A wanted lattice parameter a among crystals of space group R3m that contain sulfur

I look for a lattice parameter a of 4.086 Å, within 0.030 Å, among 13 crystals of space group R3m that contain sulfur. Each candidate is calculated separately with PW91 in SIESTA 5.4.2.

The table gives the known mean atomic mass of every candidate.

```
candidate	mean atomic mass (u)
CrAuS2	78.3
CrTlS2	80.1
MgZn4SeS4	49.3
Mg3Hg2SeS4	68.1
Zn4HgS5	62.2
MgHg4SeS4	103.4
Hg5SeS4	121.0
Cd4Se3S	89.8
Cd7SeS6	75.6
CdZnS2	60.5
CrCuS2	44.9
Zn4CdS5	53.4
Zn3Cd2TeS4	67.7
```

My choice follows earlier results for crystals of space group R3m that contain sulfur, in which the lattice parameter a is mostly larger where the mean atomic mass is higher. I begin with MgHg4SeS4 and get a lattice parameter a of 4.240 Å. Too high. Moving to a lower mean atomic mass, the next choice is Cd4Se3S (89.8 u), which yields 4.336 Å. The rule of thumb fails for Cd4Se3S: its result moved away from the target. The mean atomic mass alone is not enough. I continue. To bring the value down, a crystal with a lower mean atomic mass is needed. Mg3Hg2SeS4, with a mean atomic mass of 68.1 u, gives 4.176 Å. Linear estimate: the target lies near a mean atomic mass of 55.9 u. The closest remaining candidate is Zn4CdS5 (53.4 u), which gives 3.898 Å. The last two results, joined by a straight line, point to a mean atomic mass of about 63.3 u. I pick Zn4HgS5, at 62.2 u, and get 3.927 Å. Below target. The next choice is Zn3Cd2TeS4, with a higher mean atomic mass of 67.7 u, giving 4.073 Å. This crystal meets the target. Done after six runs.